**NbB2 (P6/mmm): thickness of a film with (10-11) faces for a specified mean nearest-neighbour distance**

For NbB2 (P6/mmm), the thickness of a film with (10-11) faces giving a mean nearest-neighbour distance of 1.905 Å, within 0.004 Å, is located through r2SCAN calculations in the unnamed plane-wave code. The available settings are limited to 4.2, 8.3, 12.5 and 16.6 Å. No other values can be run.

Starting at 16.6 Å gives 1.978 Å. The first run already used a setting at the end of the range, and its value came out too high. That leaves only the settings on one side of it, so the next run uses 8.3 Å. It gives 1.953 Å. The last step went the right way but not far enough. The next run, at 4.2 Å, gives 1.906 Å. The target is met within the tolerance, which ends the search.